The question was which of 11 crystals of space group Cm that contain sulfur had a longitudinal speed of sound of 3.432 km/s, within 0.020 km/s. We calculated the longitudinal speed of sound one candidate at a time, with PBEsol in VASP 6.6.1.

Here is the volume per atom for each candidate, as known from earlier calculations.

| candidate | volume per atom (Å³) |
|---|---|
| Ga2Se2S | 23.3 |
| Cd4TeSeS2 | 27.8 |
| Cu2HgSiTe3S | 25.0 |
| Cd4SeS3 | 25.6 |
| ZnIn2SeS3 | 24.2 |
| CdHg3S4 | 25.4 |
| Ga4Te2SeS3 | 25.9 |
| Al2Se2S | 23.4 |
| GaAgHg2Se3S | 25.7 |
| Rb2KNaS6 | 26.3 |
| In2Se2S | 27.6 |

We relied on a trend from earlier results for crystals of space group Cm that contain sulfur: a larger volume per atom mostly came with a lower longitudinal speed of sound.

We started with Ga2Se2S, which gave 3.628 km/s. It was too high, so we went for a crystal with a larger volume per atom. That was ZnIn2SeS3, at 24.2 Å³, and it came out at 3.930 km/s. This time the rule of thumb failed. ZnIn2SeS3 took us further from the target, so the volume per atom was not all that counted. We kept going. Since the result was above the target, we moved to a larger volume per atom and took Ga4Te2SeS3 (25.9 Å³), which gave 3.387 km/s. We drew a straight line through the last two points, which hit the target at a volume per atom of about 25.8 Å³. The closest remaining candidate was GaAgHg2Se3S (25.7 Å³), and it came out at 3.383 km/s. Against the rule, GaAgHg2Se3S ended up further from the target, a reminder that volume per atom was not everything. We carried on. With the result below the target, we chose CdHg3S4, which had a smaller volume per atom at 25.4 Å³, and got 3.438 km/s. This was the crystal we wanted, so we stopped there.